## Finding the strain along [001] under uniaxial stress that gives Ba6In2NF (Fm-3m) a specified volume per atom

At which strain along [001] under uniaxial stress does the volume per atom of Ba6In2NF (Fm-3m) come to 33.128 Å³, within 0.020 Å³? Calculations with PBEsol, carried out in Quantum ESPRESSO 7.5, are used to answer this. Calculations can be carried out only at the following settings: -3.6, -2.4, -1.2 and 0 %.

The initial calculation at -2.4 % yields 33.017 Å³. With the value too low, the choice of the next setting follows from physics: stretching a crystal usually gives it more volume. The run at 0 % gives 33.274 Å³. Drawing a straight line through the last two points puts the target near -1.4 %. The next run is therefore made at -1.2 %, the nearest available setting, and gives 33.137 Å³. This result is acceptable within the tolerance, which ends the search.